### Tuning the minimum direct gap of Li3SbS3 (R-3) through the biaxial strain in the (0001) plane

The minimum direct gap of Li3SbS3 (R-3) should come to 2.32 eV, within 0.01 eV. I searched for the biaxial strain in the (0001) plane that does this, using WC in ABINIT. Before these runs, the structures were relaxed with a different method, r2SCAN. The calculations can only be done at -2, -1, 0, +1 and +2 %, so those are the values to pick from.

At 0 %, the result was 2.21 eV.

That is too low. One run doesn't tell which way to go, so I ran a second one at -2 %. It gave 2.31 eV.

This lies within the tolerance of the target. The search took two runs.